Candidates are taken from 9 crystals of two elements and calculated one by one with GPAW 26.7.0 at the PBE+D3 level, until one has a volume per atom within 0.9 Å³ of 12.9 Å³. The candidates and their known mean atomic mass:

| candidate | mean atomic mass (u) |
|---|---|
| MoSi2 (I4/mmm) | 50.71 |
| SnSe2 (CdI2 type) | 92.22 |
| SiO2 (I-42d) | 20.03 |
| SnS2 (CdI2 type) | 60.94 |
| TaS2 (CdI2 type) | 81.69 |
| CsI (CsCl type) | 129.91 |
| SnO2 (P4_2/mnm) | 50.24 |
| CdSe (wurtzite) | 95.69 |
| HgTe (zinc blende) | 164.09 |

In earlier results for crystals of two elements, mean atomic mass and volume per atom mostly rise together: a higher mean atomic mass means a larger volume per atom. This informs which candidate is tried. SnSe2 is calculated first. Result: 26.9 Å³. This is too high, so a crystal with a lower mean atomic mass is next: SnO2, with 50.24 u. It gives 12.3 Å³. This is the crystal being searched for, and the search ends.